Which share of Si replaced by Ge brings NaGaSi2O6 (C2/c) to the desired band gap

I looked for the share of Si replaced by Ge at which NaGaSi2O6 (C2/c) has a band gap of 2.8 eV, allowing 0.1 eV either way, using PBEsol in VASP 6.6.1. Runs are possible only at the following settings: 0, 25, 50, 75 and 100 %.

The first run, at 50 %, gave 3.5 eV.

The result is too high, but a single run cannot indicate the direction. A second run at 100 % gave 2.8 eV. As this is within the tolerance, no further runs were needed. The search took two runs in total.